Identifying a crystal with the required effective electron mass among crystals of space group Pmn2_1

Calculations with PBEsol in VASP are carried out on 13 crystals of space group Pmn2_1, one at a time, to find one with an effective electron mass of 1.0 mₑ, within 0.1 mₑ. Values of the minimum direct gap from earlier calculations are available for each candidate and are shown in the table below.

```
candidate  minimum direct gap (eV)
PbSO4                          4.2
YTaO4                          4.5
MgGeO2                         1.2
CdTeO4                         1.1
MgCd2S3                        1.5
Sr2Li2TeC                      0.6
KAsF4                          4.8
Li2CdSnS4                      1.9
OsSnSe                         0.9
GaHO2                          3.4
GaInTeS                        1.0
Au3PS4                         1.2
Zn2TeSe                        0.8
```

In earlier results for crystals of space group Pmn2_1, those with a larger minimum direct gap have mostly shown a larger effective electron mass. The search makes use of this relation when selecting candidates. The search begins with MgGeO2. Its effective electron mass is calculated to be 0.6 mₑ. As the result is too low, a candidate with a larger minimum direct gap is taken next. For Li2CdSnS4 (1.9 eV), the calculation gives 0.3 mₑ. The outcome for Li2CdSnS4 runs against the rule of thumb, as it moves away from the target. The minimum direct gap is therefore not a complete guide, and further candidates are considered. Being below the target, this result points to a crystal with a larger minimum direct gap. KAsF4, whose minimum direct gap is 4.8 eV, gives 1.5 mₑ. On a linear estimate from the last two results, the target corresponds to a minimum direct gap of about 3.6 eV. The candidate nearest to this is GaHO2, at 3.4 eV, and the calculation gives 0.3 mₑ. The straight line through the two latest results reaches the target at a minimum direct gap near 4.2 eV. PbSO4, whose minimum direct gap of 4.2 eV is the closest among those left, gives 0.8 mₑ. From the last two results, a linear estimate indicates a minimum direct gap of approximately 4.5 eV. The next candidate is therefore YTaO4 (4.5 eV), with the result 1.0 mₑ. This is the crystal that was sought, and the search concludes here.